We look for the strain along [100] under uniaxial stress that gives Si5Ge5SnC (Pm) a uniaxial stress of -1.35 GPa, to within 0.30 GPa, using r2SCAN in the unnamed plane-wave code. The only settings we can calculate are -2, -1, +1 and +2 %.

The run at -2 % gives -2.72 GPa. So far the value is too low, and more stretching needs more tensile stress. This points to +1 % as the next setting. It gives 1.41 GPa. We fit a straight line to the last two runs, which hits the target near -1.0 %. The run at -1 %, closest to that, gives -1.31 GPa. The result falls within the tolerance, and the search ends.